**Screening of crystals that contain lead for a chosen value of the bulk modulus**

This search targets a bulk modulus of 41.31 GPa (within 2.00 GPa) among 11 crystals that contain lead. I calculate candidates one by one with PET-OMat-S in UPET 0.3.1. The formation energy of each candidate is known from earlier calculations and is listed in the table below.

| candidate | structure | formation energy (eV/atom) |
|---|---|---|
| MgGePb2N4 | Ama2 | 0.1824 |
| Mn6GePb | P4/mmm | 0.1814 |
| LaSn2Pb | P4/mmm | -0.5270 |
| GdHgPb | P6_3/mmc | -0.3357 |
| La2Pb | P6_3/mmc | -0.5037 |
| Cd3PbSe2S2 | Pm | -0.5595 |
| Cs2CdPbBr5Cl | P4/mmm | -1.4398 |
| Sn2Pb3Se3S2 | Cm | -0.5037 |
| Pb6SeS5 | P-3m1 | -0.5539 |
| SiGePb | C2/m | 0.2541 |
| Si3Pb3N8 | R3 | 0.2084 |

In earlier results for crystals that contain lead, candidates with a higher formation energy mostly showed a higher bulk modulus. I choose the next candidate accordingly.

I start with Pb6SeS5, whose bulk modulus comes out as 48.05 GPa.

Too high. A crystal with a lower formation energy comes next, namely Cd3PbSe2S2 at -0.5595 eV/atom, which gives 42.42 GPa.

This crystal matches the target of 41.31 GPa within the tolerance, so it is the one I was looking for. The search took two runs.